The volume per atom of 13 crystals that contain zirconium is calculated one candidate after another with r2SCAN in GPAW, until one is within 0.3 Å³ of 13.4 Å³.

Known values of mean atomic mass for each candidate are given in the table.

```
candidate              mean atomic mass (u)
ZrW3Si8 (Amm2)                         72.3
Sr2ZrRuO6 (P4/mmm)                     46.4
ZrCoAs (half-Heusler)                  75.0
ZrHfV4 (F-43m)                         78.9
ZrSn2PbO6 (Fm-3m)                      63.2
CaZr2PbO6 (P4/mmm)                     52.6
Zr2CN (R-3m)                           52.1
Ba3ZrTi2O9 (P4mm)                      49.5
Zr3Al (P6_3/mmc)                       75.2
Cs2ZrCl6 (Fm-3m)                       63.3
Sr2ZrPbO6 (Fm-3m)                      57.0
ZrTaSiGe (Pmmm)                        93.2
Zr2CN (P3m1)                           52.1
```

The choice was guided by earlier results for crystals that contain zirconium, in which a higher mean atomic mass mostly comes with a larger volume per atom. The first candidate is Cs2ZrCl6, with a volume per atom of 31.9 Å³. Too high a value calls for a lower mean atomic mass. The next candidate, Sr2ZrRuO6 with 46.4 u, gives 13.2 Å³. The result matches the target of 13.4 Å³, so this is the crystal sought. The search took two runs.